### Biaxial strain in the (001) plane as a handle on the mean nearest-neighbour distance of AlGa3Sb4 (Cm)

Here's a search for the biaxial strain in the (001) plane at which AlGa3Sb4 (Cm) has a mean nearest-neighbour distance of 2.6460 Å (tolerance 0.0020 Å). All runs are PBEsol+D3(BJ), done in SIESTA. Keep in mind that runs are only possible at -1.2, 0, +1.2 and +2.4 %, so the answer has to be one of those settings.

First run: 0 %, giving 2.6354 Å. As the value is too low and stretching a crystal usually moves its atoms apart, the search shifts to +1.2 %. That run gave 2.6449 Å. That sits within the tolerance of the target, so no further runs are needed. Total: two runs.